At which biaxial strain in the (0001) plane does the density of WMoTe2SeS (P3m1) come to 7.606 g/cm³? The tolerance is 0.030 g/cm³. Runs are done with rev-vdW-DF2 in VASP. The available settings are 0, +1.5, +3 and +4.5 %. No others can be run.

Starting point: 0 %. Result: 8.128 g/cm³.

Current value: too high. Since stretching a crystal usually lowers its density, the search moves toward +3 %. The run at +3 % gives 7.775 g/cm³.

The last two points on a straight line give about +4.4 % for the target. The run goes to +4.5 %, the nearest option, and gives 7.600 g/cm³.

The target was 7.606 g/cm³. This result is within the tolerance. No further runs are needed.